This brief records a search among 11 crystals of space group Fmmm for a bulk modulus of 251.9 GPa (tolerance 4.0 GPa). Each candidate is calculated in turn with LAMMPS 22 Jul 2025 at the EAM level. Values of the mean nearest-neighbour distance, known from earlier calculations, are listed for all candidates below.

```
candidate,mean nearest-neighbour distance (Å)
Ta2Mo3,2.7426
Ta2WMo2,2.7505
Fe2Co3Pd3,2.6212
Ti2W5,2.7295
TiMo6,2.7185
TiW4,2.7299
Ti3W4,2.7356
TaW4,2.7409
TaMo6,2.7286
AgW2,2.7288
W4Mo3,2.7384
```

Among crystals of space group Fmmm, a larger mean nearest-neighbour distance has in earlier results mostly gone together with a higher bulk modulus. The search makes use of this tendency.

Calculation begins with Fe2Co3Pd3, which gives 176.5 GPa. The value lies below the target. Moving to a larger mean nearest-neighbour distance, the next choice is TiMo6 (mean nearest-neighbour distance: 2.7185 Å), with the result 229.9 GPa. The result is too low, so a crystal with a larger mean nearest-neighbour distance is taken next: TaW4, with a mean nearest-neighbour distance of 2.7409 Å. It gives 282.8 GPa. On a linear estimate from the last two results, a mean nearest-neighbour distance of roughly 2.7278 Å is required. The nearest remaining candidate is TaMo6, at 2.7286 Å, which yields 253.6 GPa. Since the value is sufficiently close to the target of 251.9 GPa, this is the crystal that was being looked for. The search required four runs.